Here we have 12 crystals that contain oxygen. We want one whose band gap is 3.407 eV, give or take 0.300 eV. The runs use PBE0@PBE in GPAW 26.7.0, one candidate at a time. The crystal structures were relaxed beforehand with r2SCAN+D3(BJ). The known values of the mean atomic mass are these:

| candidate | structure | mean atomic mass (u) |
|---|---|---|
| PbO | Pbcm | 111.6 |
| GeSnO3 | C2/m | 47.9 |
| Si2H2O3 | R-3 | 15.2 |
| MgSn5O6 | P4mm | 59.5 |
| As2PH5O10 | P-1 | 19.2 |
| TeH2O4 | P2_12_12_1 | 27.7 |
| ZnSn2O3 | Cmm2 | 58.5 |
| In2Ge4O11 | P-1 | 40.9 |
| H2SeO3 | P1 | 21.5 |
| AlHO2 | Cmc2_1 | 15.0 |
| Mg3H4O5 | P-3m1 | 13.1 |
| MgSn5O6 | Cm | 59.5 |

Among crystals that contain oxygen, a higher mean atomic mass mostly goes with a smaller band gap. Earlier results show this. It guides our choice.

The first candidate is Si2H2O3. Its band gap comes out as 8.906 eV.

Too high. We need a higher mean atomic mass, so we take MgSn5O6 (P4mm) (59.5 u). It gives 1.532 eV.

Linear estimate puts the mean atomic mass at about 48.2 u, so GeSnO3 (47.9 u) is next. It gives 1.903 eV.

The value is below the target. Next comes TeH2O4, whose mean atomic mass is lower at 27.7 u. The result is 4.228 eV.

A linear estimate through the two most recent results gives a mean atomic mass of about 34.8 u. Of the candidates still available, In2Ge4O11 lies nearest at 40.9 u, and its result is 3.603 eV.

In2Ge4O11 meets the target with 3.603 eV. The search took five runs.